For Al3InAs2P2 (Pmm2), we look for the strain along [100] under uniaxial stress that gives a uniaxial stress of 1.1 GPa within 0.1 GPa, using GFN1-xTB calculations in tblite 0.8.0. Runs are possible only at -1.6, -0.8, +0.8 and +1.6 %, and the search therefore stays within this set.

At −0.8 %, the first calculation yields −0.6 GPa.

So far the value is too low. We know that more stretching needs more tensile stress. The next run therefore uses +1.6 % and returns 1.1 GPa. That meets the tolerance, so no further run is needed.